At which pressure does ZrTi2SnO8 (Pmm2) have a lattice parameter c of 10.34 Å, to within 0.01 Å? Calculations with PBEsol in VASP 6.6.1 are used to answer this. The available settings are 0, 3, 6 and 9 GPa, and runs at settings in between are not possible.

Starting at 0 GPa, the calculation gives 10.45 Å.

Our value at this stage is too high, and pressure usually shortens the lattice parameters. The next setting is therefore 6 GPa, with a result of 10.26 Å.

A straight line through the last two runs reaches the target at about 3.5 GPa. The nearest available setting is 3 GPa, which gives 10.35 Å.

This lies within the tolerance, so the search ends here.